## Finding the right elastic constant C44 among crystals of space group P4/mmm that contain oxygen

Which of 10 crystals of space group P4/mmm that contain oxygen had an elastic constant C44 of 75.1 GPa, within 2.0 GPa? The elastic constant C44 was calculated for one candidate at a time with MACE-MPA-0 in MACE. For each candidate, the formation energy was known from previous calculations. These values are collected in the following table.

| candidate | formation energy (eV/atom) |
|---|---|
| Sr2TaRuO6 | -2.580 |
| Ba2ZrNbO6 | -3.131 |
| Zn2SO | -0.776 |
| Sr2TiNbO6 | -3.115 |
| SrMgO2 | -2.503 |
| SrAgO2 | -1.598 |
| ZnCuO2 | -0.984 |
| Sr2ZrTiO6 | -3.305 |
| CaIrSO2 | -1.126 |
| La2ScInO6 | -2.925 |

Among crystals of space group P4/mmm that contain oxygen, a higher formation energy had mostly gone together with a lower elastic constant C44 in earlier results. The search made use of this.

The first candidate was Zn2SO, with an elastic constant C44 of 45.8 GPa.

With the result too low, the next pick was SrMgO2, whose formation energy was lower at -2.503 eV/atom. It gave 73.2 GPa.

That was close enough to 75.1 GPa, so this crystal was the one the search had been looking for. It took two runs.